Which biaxial strain in the (0001) plane gives Au3PdSn (P3m1) the mean nearest-neighbour distance I want

I wanted the biaxial strain in the (0001) plane at which Au3PdSn (P3m1) has a mean nearest-neighbour distance of 2.704 Å, to within 0.001 Å. To find it, I ran PET-OMAD-S in UPET. The only settings available for runs are -2.25, -1.5, -0.75 and 0 %.

At 0 % the result is 2.715 Å.

The result so far is too high. Since stretching a crystal usually moves its atoms apart, I moved to -1.5 %, which gives 2.704 Å. The target of 2.704 Å is met within the tolerance, and the search stops.